Question: at which biaxial strain in its plane does the minimum direct gap of Ge2SeS (single layer) reach 1.32 eV, within 0.01 eV? Calculations with r2SCAN+rVV10 in VASP answer it. The geometries used here were relaxed with PBEsol beforehand. We can run at 0, +1, +2 and +4 % only.

At +4 %, the first run gives 1.54 eV. Because the first run already sits at the end of the available range and its result is too high, the search continues on the one remaining side with +2 %, which yields 1.40 eV. A straight line through the last two runs reaches the target at about +0.9 %. The nearest available setting, +1 %, gives 1.32 eV. That is close enough to the target of 1.32 eV, and the search stops after three runs.

The runs described above are listed below in the order they were made.

| strain (%) | minimum direct gap (eV) |
|---|---|
| 4 | 1.54 |
| 2 | 1.40 |
| 1 | 1.32 |